At which pressure does NbIrRu2O8 (Imm2) have a volume per atom of 10.91 Å³, to within 0.02 Å³? Calculations with MACE-MPA-0 in MACE are used to answer this. The available settings are 0, 2.5, 5 and 10 GPa, and runs at settings in between are not possible.

The search begins at 5 GPa, which gives 11.12 Å³. At present the value is too high. Physics tells us that pressure lowers the volume per atom, so 10 GPa comes next. Its result is 10.92 Å³. Being within the tolerance, this result concludes the search.